The goal here is to find, among 10 indium-doped crystals, one with a change in volume per atom of 2.0 %, within 0.1 %. Candidates were calculated one after another with MACE-MPA-0+D3(BJ) in MACE 0.3.16. The distance to the site's neighbours of each candidate is known from earlier calculations and listed below.

```
candidate   crystal structure                                                               defect  mean distance to neighbours (Å)
Hf2SnSe3S3               P3m1                                           In-doped, cell of 36 atoms                            2.624
MgZnCl4                  C2/m  In-doped, +1.6% biaxial strain in the (100) plane, cell of 36 atoms                            2.565
ScTaSi2O8               I-4m2                                           In-doped, cell of 36 atoms                            1.987
Mg3ZnGe2O8               R-3m                                           In-doped, cell of 28 atoms                            2.035
ZrHfSnSe6                P3m1                                           In-doped, cell of 36 atoms                            2.768
ZnHg2Te3                   C2                                           In-doped, cell of 24 atoms                            2.841
HfTiPb2O6                I4mm                                           In-doped, cell of 40 atoms                            2.657
ZnCu2O4              I4_1/amd                                           In-doped, cell of 28 atoms                            2.087
Ga4As3P                  P3m1                                           In-doped, cell of 32 atoms                            2.558
GaP                      R-3m                                           In-doped, cell of 52 atoms                            2.532
```

For indium-doped crystals, previous calculations suggest a simple rule: where the distance to the site's neighbours is larger, the change in volume per atom is mostly smaller. The next candidate is picked accordingly. First in line is In-doped Hf2SnSe3S3. Its change in volume per atom is -2.2 %. The result lies below the target. We therefore moved to a smaller distance to the site's neighbours and tried In-doped Mg3ZnGe2O8 (2.035 Å), which gives 3.4 %. A linear estimate from the last two results points to a distance to the site's neighbours near 2.182 Å. The closest remaining candidate is In-doped ZnCu2O4, at 2.087 Å, which yields 1.9 %. The search is finished: this is the crystal that was sought, found after three runs.